**Step by step: choosing the biaxial strain in the (100) plane for a wanted mean nearest-neighbour distance in K2PdCl4 (P4/mmm)**

The task: find the biaxial strain in the (100) plane at which K2PdCl4 (P4/mmm) has a mean nearest-neighbour distance of 2.5893 Å, give or take 0.0010 Å. Calculations with r2SCAN, run in VASP 6.6.1, will answer it. In this tutorial, the only settings we can run are 0, +1.2, +2.4 and +3.6 %.

At 0 %, the first run comes out at 2.5779 Å. So far the value is too low. Since stretching a crystal usually moves its atoms apart, the next setting should lie on the side this points to, so we try +2.4 %. It gives 2.5920 Å. The target lies between the results at 0 % and +2.4 %, so the next run is at +1.2 %, between the two. It gives 2.5848 Å. At the end we have to accept that no setting fits. The target, 2.5893 Å, falls between the results for the neighbouring settings +1.2 % and +2.4 %, and neither is within the tolerance. Closest is +2.4 %, at 2.5920 Å. If we join the two results with a straight line, it crosses the target at about +2.0 %.

To keep track of what we did, the next table gathers each run in the order it was made.

| strain (%) | mean nearest-neighbour distance (Å) |
|---|---|
| 0 | 2.5779 |
| 2.4 | 2.5920 |
| 1.2 | 2.5848 |